# Selecting a crystal with a prescribed linear thermal expansion coefficient at 300 K from crystals that contain antimony

This section searches 13 crystals that contain antimony for a linear thermal expansion coefficient at 300 K of 16.2 ×10⁻⁶/K, with a tolerance of 0.6 ×10⁻⁶/K. Each candidate is calculated in turn with PET-OMAD-S using UPET. The table below lists the formation energy of every candidate, taken from earlier calculations.

| candidate | structure | formation energy (eV/atom) |
|---|---|---|
| YPtSb | half-Heusler | −1.23 |
| Al4SbAs3 | I-42m | −0.34 |
| Ga4SbAs3 | P3m1 | −0.24 |
| Mg4Cu4SnSb3 | P-43m | −0.27 |
| GaSb | wurtzite | −0.12 |
| GaInSb2 | P3m1 | −0.08 |
| Ca2Mg3CdSb4 | Cm | −0.67 |
| SrCd2Sb2 | P-3m1 | −0.51 |
| Ga4SbAs3 | I-42m | −0.25 |
| Mg4Ag3PdSb4 | P-43m | −0.35 |
| In2SbAs | P3m1 | −0.11 |
| K3Sb | P6_3/mmc | −0.41 |
| GaBSb2 | P-4m2 | 0.25 |

Within crystals that contain antimony, earlier results link a higher formation energy to a smaller value of linear thermal expansion coefficient at 300 K in most cases. The candidates are chosen accordingly.

The calculation for Al4SbAs3, taken first, yields 3.2 ×10⁻⁶/K.

The result lies below the target. The search therefore moves to Ca2Mg3CdSb4, whose formation energy is lower at −0.67 eV/atom, and obtains 16.5 ×10⁻⁶/K.

This is the crystal that was looked for, and the search ends.